A target maximum zone-centre phonon frequency without LO shift among crystals that contain selenium

Here we have 11 crystals that contain selenium, and we want the one whose maximum zone-centre phonon frequency without LO shift is 539.5 cm⁻¹, give or take 20.0 cm⁻¹. The maximum zone-centre phonon frequency without LO shift of each candidate gets calculated with r2SCAN in the unnamed code, one after the other. The table below lists the volume per atom of each candidate, known from earlier calculations.

| candidate | structure | volume per atom (Å³) |
|---|---|---|
| ZnAlCuSe3 | Cm | 22.020 |
| Zn4BeSe5 | I-4 | 21.497 |
| Pb2SeS | P4/mmm | 28.156 |
| MgCdHg3Se5 | Imm2 | 28.722 |
| Zn2BeSe2S | P3m1 | 19.941 |
| Zn3TeSeS | P3m1 | 23.523 |
| Cd3TeSeS | Imm2 | 29.613 |
| NaAuSe | P6_3/mmc | 22.886 |
| AlCuSe2 | I-42d | 21.610 |
| Pb6TeSe5 | P-6m2 | 37.148 |
| Ni3SeO6 | R3 | 9.665 |

We can lean on earlier results here. For crystals that contain selenium, a larger volume per atom mostly comes with a lower maximum zone-centre phonon frequency without LO shift.

We start with Pb6TeSe5, whose maximum zone-centre phonon frequency without LO shift comes out as 149.5 cm⁻¹.

This undershoots. The search turns to Zn4BeSe5, whose volume per atom is smaller at 21.497 Å³. The result is 455.9 cm⁻¹.

A linear estimate from the last two results suggests a volume per atom of roughly 17.227 Å³. The nearest remaining candidate is Zn2BeSe2S, with 19.941 Å³, and it gives 533.1 cm⁻¹.

Here we have it: this crystal is the one we wanted.